Goal: find the pressure at which the volume per atom of ZrHfSe4 (P-4m2) is 22.34 Å³, give or take 0.04 Å³. The calculations are done with PBEsol in GPAW. Runs can only be done at the following settings: 0, 1, 2 and 3 GPa.

The first result, at 0 GPa, is 23.07 Å³. The value so far is too high. Since pressure lowers the volume per atom, the next setting to try is 2 GPa, and it gives 22.58 Å³.

Drawing a straight line through the last two results puts the target near 3.0 GPa. We run the closest setting, 3 GPa, and get 22.35 Å³. The target of 22.34 Å³ is met within the tolerance, and the search ends here.